Calculations with PBEsol, run in GPAW, are used here to find the pressure that brings the lattice parameter c of Na2ScBiSb (P4/nmm) to 16.140 Å within 0.040 Å. Here the choice is restricted: a run can be set up at 0, 0.5, 1, 1.5 and 2 GPa, but nowhere else.

To begin with, a calculation at 1.5 GPa yields 16.316 Å. The result so far is too high, and physics points the way: pressure usually shortens the lattice parameters. Moving accordingly to 2 GPa gives 16.138 Å. That meets the target within the tolerance, so no further runs are needed. For exactly 16.140 Å, interpolation between the runs gives a setting of about 1.994 GPa.